The aim is to find the biaxial strain in the (001) plane that brings the in-plane stress of Ni2Pd4Ge3 (Amm2) to 2.78 GPa, within 0.30 GPa. We answer this with r2SCAN in VASP 6.6.1. The available settings are limited to -2, -1, +1 and +2 %.

We start at -2 % and obtain -2.22 GPa. We know that more stretching needs more tensile stress. As the present value is too low, the search continues with +1 % and obtains 1.36 GPa.

The last two runs define a straight line that meets the target at about +2.2 %. We therefore calculate at +2 %, the nearest option, which gives 2.90 GPa. This lies within the tolerance of the target, and the search ends here.